At what share of Ge replaced by Sn does the lattice parameter a of GeSb2Te4 (single layer) come to 4.3686 Å, within 0.0030 Å? I answered this with PET-OMat-S calculations in UPET. It should be said that runs could only be carried out at 0, 33.3, 66.7 and 100 %, and no intermediate settings were considered.

At 100 %, the first calculation gives 4.3864 Å. The first run used the setting at one end of the available range, and the value it gave was too high. This meant that only the settings on one side of it were left to try, so the next run used 66.7 %, which gave 4.3682 Å. This is close enough to 4.3686 Å to meet the tolerance, and so the search ended. If the runs are interpolated, a value of exactly 4.3686 Å would occur at roughly 67.4 %.